**Screening of crystals that contain germanium for minimum direct gap**

The task is to identify which of 9 crystals that contain germanium has a minimum direct gap of 3.9 eV, within 0.1 eV. The minimum direct gap is calculated for one candidate at a time with revTPSS in VASP. Structural relaxation was carried out in advance with PBE, not with the method used for the values reported here. Each candidate is listed below together with its known mean atomic mass.

| candidate | mean atomic mass (u) |
|---|---|
| Mg2ZrGeO6 (R3) | 30.8 |
| GeSnO4 (I-4m2) | 42.6 |
| MgGe2PbN4 (Cm) | 54.1 |
| Zr6TiGeO16 (C2) | 38.5 |
| Mg2HfGeO6 (R3) | 39.6 |
| Li2In2SiGe3O12 (P1) | 34.1 |
| SiGe5N8 (I-4) | 35.9 |
| ZrGeO4 (I-4m2) | 38.0 |
| Sc2SiGeO7 (Cm) | 27.5 |

Previous results for crystals that contain germanium suggest that a higher mean atomic mass is mostly accompanied by a smaller minimum direct gap. The next candidate is chosen on this basis. Starting with Li2In2SiGe3O12, the calculation yields a minimum direct gap of 3.0 eV. Since the result falls short of the target, the next candidate should have a lower mean atomic mass. This is Sc2SiGeO7 (27.5 u), which gives 4.7 eV. From a straight line through the previous two results, the target should lie at a mean atomic mass of about 30.6 u. The nearest remaining crystal, Mg2ZrGeO6 at 30.8 u, gives 4.0 eV. This is the crystal in question, and no further candidates are examined.